Target for this search: an elastic constant C44 of 50.56 GPa, within 4.00 GPa, among 11 crystals that contain nitrogen. The candidates are calculated one by one with PBEsol in the unnamed code. For each candidate, the formation energy is available from earlier work and is summarised here.

| candidate | structure | formation energy (eV/atom) |
|---|---|---|
| CdNi3N | Pm-3m | -0.147 |
| Al2GaB3N6 | P3m1 | -0.874 |
| Sc3AgN | Pm-3m | -0.972 |
| TaNbN2 | P-6 | -1.332 |
| Zr2AlN | P6_3/mmc | -1.207 |
| Nb4VC2N3 | P-6m2 | -0.877 |
| ZrHfN2 | P-6m2 | -1.869 |
| Ga2In5N7 | R3m | -0.097 |
| GaN | zinc blende | -0.582 |
| ZrTaVN3 | P-6 | -1.282 |
| HfIn3N4 | Pm-3m | -0.193 |

The choice is guided by a trend seen in earlier results for crystals that contain nitrogen: where the formation energy is higher, the elastic constant C44 is mostly lower.

The search began with Al2GaB3N6. Its elastic constant C44 came out as 114.01 GPa. The value lies above the target. The next calculation was for CdNi3N, which has a higher formation energy (-0.147 eV/atom), and the result was 67.22 GPa. As the value is too high, the search moved to a higher formation energy, choosing Ga2In5N7 (-0.097 eV/atom). The calculation gave 49.76 GPa. This identifies the crystal in question, and no further candidates were examined.